Of 10 crystals that contain gallium, the aim was to identify one with an estimated Vickers hardness of 4.9 GPa, to within 0.2 GPa. The estimated Vickers hardness was obtained with PBEsol in the unnamed plane-wave code, candidate by candidate. Earlier calculations had provided the bulk modulus for every candidate. These values are given in the following table.

| candidate | structure | bulk modulus (GPa) |
|---|---|---|
| Al2Ga3InP6 | C2 | 82.1 |
| Ga2InAsN2 | P3m1 | 108.9 |
| Al2Ga4P3N3 | P3m1 | 116.5 |
| GaIn3As4 | Amm2 | 58.0 |
| Al2GaIn2P5 | R3m | 77.1 |
| Al3Ga2InSb6 | Pm | 51.0 |
| Al2GaB2As5 | Imm2 | 90.4 |
| Ga2InN3 | I-4m2 | 167.7 |
| Ga4Sb3As | P-43m | 54.9 |
| Al2Ga2Sb3P | Cmm2 | 58.6 |

Earlier results for crystals that contain gallium showed that those with a higher bulk modulus mostly had a higher estimated Vickers hardness, and this guided the choice of candidates. For the first candidate, Al3Ga2InSb6, the calculation gave an estimated Vickers hardness of 4.2 GPa. This was too low, so a crystal with a higher bulk modulus was tried next: Al2Ga2Sb3P, with a bulk modulus of 58.6 GPa. It gave 5.0 GPa. This crystal therefore matched the target of 4.9 GPa, and the search was complete after two runs.